The target for ZnS (R3m) is a minimum direct gap of 2.250 eV, within 0.020 eV. The setting to find is the biaxial strain in the (0001) plane, and TPSS calculations in VASP are used for it. The crystal structures were relaxed beforehand with r2SCAN. Only a fixed set of settings can be run here: 0, +1.5, +3 and +4.5 %.

At 0 %, the result is 2.370 eV.

Too high on the first run, at the edge of the range. Only one direction is left to search. With +1.5 %, the result is 2.240 eV.

Good enough. The search is finished.